## Search over strain along the line at right angles to a shortest lattice vector under uniaxial stress for a target ionisation energy of PtSe2 (single layer)

Target: ionisation energy of PtSe2 (single layer) equal to 5.833 eV (tolerance 0.005 eV). Varied: strain along the line at right angles to a shortest lattice vector under uniaxial stress. Method: LDA, Quantum ESPRESSO 7.5. Before the property calculations, each structure was relaxed with PBEsol. No runs are provided outside the set 0, +1, +2 and +4 %.

The first run, at 0 %, gives 5.933 eV. After the first run, at a boundary setting, the value exceeded the target. The search continues on the one remaining side with +1 %, which yields 5.920 eV.

Continuing in the same direction, the run at +2 % gives 5.897 eV. Fitting a straight line to the last two results puts the target near +4.8 %. The run at +4 %, the closest available setting, gives 5.830 eV. This is within the tolerance, and the search ends.